Exercise: finding a wanted ionisation energy among films with (110) faces

Our target is an ionisation energy of 4.852 eV, with a tolerance of 0.080 eV. The candidates are 16 films with (110) faces. We compute their ionisation energies one by one with PBEsol in the unnamed code.

Before starting, we collect the mean nearest-neighbour distance of each candidate. These results come from earlier calculations and appear in the table below.

```
candidate,crystal structure,film,mean nearest-neighbour distance (Å)
Sr2HfSiO6(110),Fm-3m,8.2 Å,1.9501
PtSnTe4(110),–,"11 Å, Pt at the surface",2.6899
InAs(110),zinc blende,12.9 Å,2.6205
LiGe2N3(110),Cmc2_1,9.6 Å,1.8372
KF(110),rock salt,20.6 Å,2.6093
CdGeAs2(110),I-42d,16.8 Å,2.4727
NaPN2(110),I-42d,8.8 Å,1.8012
HfO2(110),Pca2_1,7.2 Å,2.0143
KNaSe(110),half-Heusler,10.3 Å,2.9721
BaSe(110),rock salt,6.9 Å,3.2067
Cu2SiS3(110),Cmc2_1,10.9 Å,2.1493
TiPdSi(110),half-Heusler,10.3 Å,2.4603
Pb4TeSe2S(110),P4mm,9.2 Å,2.8708
MgZn4O5(110),I4/mmm,6.4 Å,2.1069
GaCuSe2(110),I-42d,13.8 Å,2.3678
Mg2C(110),antifluorite,7.7 Å,2.2735
```

We can use a trend found in earlier results for films with (110) faces. In these crystals, the ionisation energy is mostly lower where the mean nearest-neighbour distance is larger. That guides our choice.

1. The first candidate is HfO2(110). Its ionisation energy comes out as 5.829 eV.
2. That value is too high. A larger mean nearest-neighbour distance should help, so we try KF(110) (2.6093 Å). The result is 5.641 eV.
3. The last result lies above the target. We pick KNaSe(110), since its mean nearest-neighbour distance of 2.9721 Å is larger. Its result is 3.852 eV.
4. The linear estimate gives a mean nearest-neighbour distance of 2.7693 Å. The best match left is PtSnTe4(110), at 2.6899 Å. The calculation gives 4.842 eV.

This lies within the tolerance. The search therefore stops at this crystal.